### The band gap of sheets that contain iodine: finding a suitable crystal

Among 11 sheets that contain iodine, we seek one whose band gap is 0.351 eV, to within 0.060 eV. Each candidate is calculated in turn with rev-vdW-DF2, using VASP. We begin from the values of mean nearest-neighbour distance found in earlier calculations, which are given for each candidate in the table.

```
candidate                    form  mean nearest-neighbour distance (Å)
CoNiAsI              single layer                                 2.33
LuTlPI                   3 layers                                 2.86
La2GeI2                  2 layers                                 3.16
BiSbS2I2                 2 layers                                 2.78
Tl2ICl                   3 layers                                 3.14
MnBi2P2I2                2 layers                                 2.89
CoI2O8               single layer                                 1.83
GeIBr      turned 180°, I over Br                                 2.90
FeCuI4               single layer                                 2.73
FeCoPI                   3 layers                                 2.25
LiAgReI6             single layer                                 2.79
```

Among sheets that contain iodine, a larger mean nearest-neighbour distance has mostly gone together with a larger band gap in earlier results. We use this tendency to choose among the candidates.

The search starts at LuTlPI, whose calculated band gap is 0.705 eV. This is too high, so a crystal with a smaller mean nearest-neighbour distance is taken next: FeCuI4, with a mean nearest-neighbour distance of 2.73 Å. It gives 0.000 eV. The last two results suggest, on a straight line, a mean nearest-neighbour distance of about 2.79 Å. We therefore calculate LiAgReI6, whose mean nearest-neighbour distance of 2.79 Å is the closest remaining, and obtain 0.365 eV. This meets the requirement, and the search is complete after three runs.